The question addressed by these PBE calculations in GPAW is at which biaxial strain in the (10-10) plane the band gap of Si3Ge3N8 (R3) equals 2.332 eV, within a tolerance of 0.030 eV. Runs can be performed at -1.2, 0, +1.2 and +2.4 %, and at no settings in between.

A first calculation at 0 % returns 2.869 eV.

As the result is too high and the direction of change is not yet known, we try +2.4 % next and obtain 2.321 eV.

Since this falls within the tolerance, the search is finished.

By interpolation between the results, a value of exactly 2.332 eV corresponds to about +2.35 %.